A target mean nearest-neighbour distance of 2.3616 Å for Si3Ge (R3m), within 0.0020 Å, is approached by varying the share of Ge replaced by Sn, with each run computed using PBEsol in the unnamed plane-wave code. Calculations were restricted to 0, 33.3, 66.7 and 100 %.

A value of 2.3924 Å results from the initial calculation at 66.7 %. Since the value is too high and its dependence on the setting is not yet known, a run at 33.3 % is added, giving 2.3751 Å. From a straight line through the two most recent results, the target is expected at about 7 %. At 0 %, the nearest available setting, 2.3620 Å is obtained. The tolerance is therefore satisfied, and the search was completed after three runs.